The aim is a density of 9.647 g/cm³ (tolerance 0.040 g/cm³) for NiCu2Sn (F-43m), to be reached by varying the pressure. Calculations use PBE in GPAW. The accessible settings are restricted to 0, 5, 10 and 15 GPa.

A first calculation at 5 GPa returns 9.368 g/cm³.

15 GPa is chosen next because the value is too low and pressure raises the density. This run gives 9.912 g/cm³.

From a straight line through the last two runs, the target lies near 10.1 GPa. Running at the nearest setting, 10 GPa, yields 9.654 g/cm³.

This lies within the tolerance, and the search ends after three runs.